Finding the biaxial strain in the (0001) plane that gives TiAl (WC type) a target mean nearest-neighbour distance

Calculations with EAM in LAMMPS are used to find at which biaxial strain in the (0001) plane the mean nearest-neighbour distance of TiAl (WC type) comes to 2.8467 Å, within 0.0030 Å. The choice of setting is limited to -1, 0, +1 and +2 %.

First run: −1 %, giving 2.8173 Å. The value so far is too low. Since stretching a crystal usually moves its atoms apart, the next setting is +1 %. It gives 2.8742 Å. A linear estimate from the last two runs puts the target near 0.0 %. We run at 0 %, the closest setting, and get 2.8457 Å. This is within the tolerance, so the search ends.